Among 11 crystals that contain gallium, one with a band gap of 5.3 eV, within 0.2 eV, was sought. Candidates were calculated one after another with HSE06@PBE, using GPAW. The crystal structures had been relaxed with r2SCAN before these calculations.

The mean atomic mass was already known for each candidate and is listed below.

```
candidate    structure  mean atomic mass (u)
AlGaInP3          P3m1                 50.74
AlGaIn6Te8        Amm2                112.90
Ga2InP3          I-4m2                 57.86
Al2Ga3InAs6         Pm                 68.96
YGaP2            P-4m2                 55.14
GaF3              R-3c                 31.68
GaIn3Tl4Se8      P-42m                116.47
AlGaO3              Cc                 28.94
Ga5P4N            Imm2                 48.65
GaIn4P5           Imm2                 68.39
Ga7Te10            R32                103.77
```

For crystals that contain gallium, earlier results indicated that the band gap was mostly smaller where the mean atomic mass was higher. This rule guided the search.

For the first candidate, Ga7Te10, the result was 1.6 eV.

The result was too low, so a crystal with a lower mean atomic mass was taken next: Ga5P4N, whose mean atomic mass is 48.65 u. It gave 1.0 eV.

The value for Ga5P4N ran against the rule of thumb. The mean atomic mass was therefore not the only factor. To raise the value, AlGaO3 was calculated next, its mean atomic mass being 28.94 u and thus lower. The result was 5.2 eV.

With this result the crystal sought was found, and no further candidates were calculated.